## Screening crystals that contain magnesium by minimum direct gap

Search among 11 crystals that contain magnesium for a minimum direct gap of 7.44 eV within 0.20 eV, calculating one candidate at a time with mBJ in VASP. Before these runs, each structure was relaxed with PBE. Each candidate with its known mean atomic mass:

```
candidate         mean atomic mass (u)
MgCdSn2O6 (R3)                    47.0
MgSi2GeO6 (R3)                    24.9
LaMgScO4 (I4mm)                   38.9
MgZn4O5 (R3m)                     36.6
MgZnSe2 (R3m)                     61.9
MgZnSe2 (P3m1)                    61.9
MgCdSeS (Pmm2)                    61.9
MgZrB2O6 (R-3)                    23.3
MgZn2CdO4 (Pm)                    41.4
MgSiO3 (Ibam)                     20.1
Mg3N2O8 (P2_1/c)                  17.6
```

The choice is guided by earlier results for crystals that contain magnesium: where the mean atomic mass is higher, the minimum direct gap is mostly smaller.

First candidate: MgZnSe2 (P3m1), minimum direct gap 2.99 eV.

That is too low, so the next candidate has a lower mean atomic mass: MgZrB2O6, with 23.3 u. It gives 5.33 eV.

The value lies below the target, and a candidate with a lower mean atomic mass is taken: Mg3N2O8 (17.6 u), which gives 7.74 eV.

Linear estimate from the last two results: mean atomic mass about 18.3 u. Closest remaining is MgSiO3, at 20.1 u, giving 7.50 eV.

That meets the target. The search ends with this crystal after four runs.